Calculations with PBEsol in the unnamed code were used to find at which biaxial strain in the (100) plane the volume per atom of Ag3Sn (Pmmn) came to 18.318 Å³, within 0.030 Å³. Only the settings -2, -1, 0, +1 and +2 % were open to calculation.

The search began at -1 %, where the calculation gave 18.017 Å³. The value so far was too low. Since stretching a crystal usually gives it more volume, the next run used 0 %, which gave 18.164 Å³. The straight line through the two most recent results crossed the target near +1.0 %. At +1 %, the nearest available setting, the result was 18.324 Å³. The result lay within the tolerance around the target of 18.318 Å³, so no further run was made.